The question for Sb (R-3m) is at which share of Sb replaced by Ge its lattice parameter a reaches 4.284 Å, within 0.003 Å. We answer it with MACE-MPA-0 calculations in MACE. For this study, runs are limited to 0, 3.12, 6.25 and 12.5 %, with nothing in between.

The first run, at 0 %, gives 4.316 Å. Too high at the very first setting, which was already at the edge of the range. So the search can only continue on one side, and 3.12 % is the next stop. It returns 4.300 Å. A straight line through the last two runs reaches the target at about 6.2 %. The nearest available setting is 6.25 %, which gives 4.284 Å. The search ends here, since this is within the tolerance. Total: three runs.